This section follows a search for the share of B replaced by In that brings the transverse speed of sound of BN (zinc blende) to 2.68 km/s, with a tolerance of 0.30 km/s, based on PET-OMAD-S runs in UPET. Runs are available at 0, 25, 50, 75 and 100 % and at no other settings, which means the setting in question can only be one of these.

Starting at 25 %, the calculation gives 5.45 km/s. Since the value is too high and one run cannot indicate the direction, a second calculation is carried out at 50 %, with a result of 4.30 km/s. Drawing a straight line through the two most recent points puts the target at roughly 85 %, and the run at 75 %, the nearest available setting, yields 3.53 km/s. The last step went in the right direction but not far enough, so the next run goes further, to 100 %, and gives 2.74 km/s. Since the value is within the tolerance, the search ends at this run, having used four runs in total.